An elastic constant C44 of 29.45 GPa, within 2.00 GPa, is sought among 11 crystals that contain barium. Candidates are calculated one after another with MACE-MPA-0 in MACE 0.3.16. The following table shows the mean nearest-neighbour distance for each candidate, taken from earlier calculations.

| candidate | structure | mean nearest-neighbour distance (Å) |
|---|---|---|
| BaAl2PbO6 | P4/mmm | 2.086 |
| BaSrHfTaO6 | F-43m | 2.224 |
| BaBe2As2 | I4/mmm | 2.566 |
| Ba2ZrHfO6 | Fm-3m | 2.281 |
| BaSrTiNbO6 | P4/nmm | 2.172 |
| Ba3ZrSn2O9 | P4/mmm | 2.269 |
| BaRuSO2 | P4/mmm | 2.325 |
| Ba2Ca2BiSbS | I4mm | 3.040 |
| BaHfAl2O6 | P4/mmm | 2.017 |
| BaPbO2 | P4/mmm | 2.690 |
| BaMgS2 | R-3m | 2.853 |

The search was guided by earlier results for crystals that contain barium. In these, the elastic constant C44 is mostly lower where the mean nearest-neighbour distance is larger.

The first candidate is BaSrHfTaO6. Its elastic constant C44 is 61.32 GPa. This lies above the target. A larger mean nearest-neighbour distance is needed. BaBe2As2 has 2.566 Å and gives 33.69 GPa. From the last two results, a linear estimate gives a mean nearest-neighbour distance of about 2.618 Å. The next candidate is BaPbO2, with 2.690 Å. It gives 33.53 GPa. The value is too high. The search moves to a larger mean nearest-neighbour distance. BaMgS2, with 2.853 Å, gives 28.80 GPa. This crystal is the one sought. The search needed four runs in total.